Our question: which of 11 crystals that contain oxygen has a density of 5.192 g/cm³, within 0.090 g/cm³? We calculate the density for one candidate at a time, with rigid-ion Morse in LAMMPS.

Each candidate's mean atomic mass is known in advance. The table gives it:

| candidate | structure | mean atomic mass (u) |
|---|---|---|
| MgSiO3 | Pbcn | 20 |
| MgZn4O5 | Imm2 | 37 |
| Ca2TiSiO6 | P4/mmm | 25 |
| Mg2ZrO4 | spinel | 29 |
| BaCaSn2O6 | P4/mmm | 51 |
| Ca3ZrSn2O9 | Cmmm | 40 |
| TiSi3O8 | P-6m2 | 22 |
| Mg2ZrTiO6 | P4/mmm | 28 |
| Mg2ZrGeO6 | R3 | 31 |
| Ti3GeO8 | P2 | 29 |
| SrZrAl2O6 | R32 | 33 |

For crystals that contain oxygen, past results show a trend. When the mean atomic mass is higher, the density is mostly higher as well. We let this guide the search.

We begin with BaCaSn2O6. Its calculated density is 6.291 g/cm³.

Above the target, so the next candidate should have a lower mean atomic mass. MgZn4O5, at 37 u, gives 5.172 g/cm³.

This crystal is the one we were looking for.